## Which of the crystals that contain sulfur reaches the wanted effective hole mass

This section follows a search through 10 crystals that contain sulfur for an effective hole mass of 1.257 mₑ, with a tolerance of 0.060 mₑ, where each candidate was calculated in turn with PBEsol in SIESTA 5.4.2. Earlier calculations give the band gap of every candidate, and these values are collected in the following table.

```
candidate,band gap (eV)
PbSO3 (P2_1/m),3.22
YPS4 (I-4),1.31
In2CdSe3S (P1),0.94
Zn2Hg2SnS5 (Imm2),0.86
Cd7Se2S5 (R3m),0.72
Mg6Te3SeS2 (Cm),2.06
Mg3HgTe2S2 (P3m1),0.62
ScCdPS (R3m),1.90
Zn4CdSe4S (Imm2),1.29
In4SeC2S (I-4),0.53
```

Among crystals that contain sulfur, a larger band gap has mostly gone along with a larger effective hole mass in earlier results, which served as a guide in this search.

1. Mg3HgTe2S2 is taken first, and its effective hole mass comes to 0.259 mₑ.
2. The value is too low, which points to a crystal with a larger band gap, and ScCdPS, whose band gap is 1.90 eV, yields 1.673 mₑ.
3. A linear estimate from the two latest results places the target near a band gap of 1.52 eV, so YPS4, whose band gap of 1.31 eV is the closest among those remaining, is next. It gives 0.541 mₑ.

Taken together, the results so far and the rule guiding the search place the sought crystal at a band gap between 1.31 eV and 1.90 eV. None of the untried candidates falls in that interval, so the search ends here without a match. The nearest result was that of ScCdPS, at 1.673 mₑ.